# Matching a wanted ionisation energy within films that contain barium

This part records a search among 11 films that contain barium for an ionisation energy of 5.1 eV, within 0.2 eV. Each candidate was calculated on its own with HSE06@PBE in GPAW 26.7.0. The geometries were relaxed with PBE in a separate step before I ran these calculations. From earlier calculations I already have the band gap of every candidate. They are listed here:

```
candidate	crystal structure	film	band gap (eV)
BaPbCl4(110)	–	10 Å, Pb at the surface	4.81
BaClF(100)	P4/nmm	11.1 Å	6.19
BaWO4(001)	I4_1/a	9.7 Å	6.26
BaZnPF(100)	P4/nmm	4.2 Å	1.94
BaSiN2(001)	Cmce	11.5 Å	2.95
Ba2AgSb(110)	Heusler	14.8 Å	0.59
BaS2(010)	C2/c	9.6 Å	2.74
BaCl2(110)	–	10 Å, Ba at the surface	6.03
BaGa2As2(010)	P2_1/c	20.2 Å	1.12
Ba2LaTaO6(010)	C2/m	9.2 Å	3.63
BaSr2PbO4(11-20)	–	8 Å, Pb at the surface	3.95
```

Earlier results show that, among films that contain barium, a larger band gap mostly goes with a higher ionisation energy. This guided which candidate I tried next.

First I calculated Ba2LaTaO6(010) and got 6.2 eV.

The result was above the target, so the next run was BaZnPF(100), with its smaller band gap of 1.94 eV. It gave 4.6 eV.

A linear estimate from the last two results points to a band gap of about 2.47 eV. Among those left, BaS2(010) with 2.74 eV comes closest, and its result was 5.0 eV.

This crystal is the one I was looking for, so the search ends here.